For 11 films with (001) faces, the electron affinity is computed one by one with PBEsol using VASP 6.6.1, until a value of 3.44 eV within 0.10 eV is found. In the following table, the band gap known from earlier calculations is shown for each candidate.

```
candidate	crystal structure	film	band gap (eV)
ZrS2(001)	P2_1/c	6.2 Å	1.210
CaO(001)	rock salt	7.2 Å	2.928
Zr3Sn2O10(001)	–	8 Å, Sn at the surface	1.603
TiO2(001)	Pnma	13.5 Å	2.639
CsCl(001)	rock salt	10.4 Å	4.725
Si3Sn(001)	Cmcm	6.0 Å, H-capped	1.365
Mg2ZnO3(001)	Immm	4.5 Å	0.400
NaSbO2(001)	C2/c	10.9 Å	1.524
Zr3Hf2O10(001)	–	8 Å, Hf at the surface	3.171
TiGeO4(001)	P-42_1m	17.6 Å	1.471
ZrSiO4(001)	–	8 Å, O at the surface	4.117
```

Earlier results for films with (001) faces show that a larger band gap mostly goes with a smaller electron affinity. This is used to guide the choice of candidates.

The first candidate is NaSbO2(001), and its electron affinity comes out as 3.22 eV. Since the result is too low, a smaller band gap is required. The candidate Si3Sn(001) (1.365 eV) gives 3.41 eV. The crystal looked for is thus identified, its result matching the target of 3.44 eV.